At which thickness of a film with (11-20) faces does the work function of TaNbAsP (P3m1) come to 4.11 eV, within 0.02 eV? PBE calculations in VASP 6.6.1 were used to find out. No runs could be made outside the settings 5.1, 6.7, 8.4 and 10.1 Å.

A first calculation at 6.7 Å returned 4.39 eV.

This was too high. With only one run, the direction was not yet known, so a second run was made at 5.1 Å. It gave 4.46 eV.

That step was in the wrong direction. A run at 8.4 Å on the opposite side followed and returned 4.18 eV.

The step had not gone far enough. Going on to 10.1 Å gave 4.12 eV.

The tolerance was met, and the search ended here.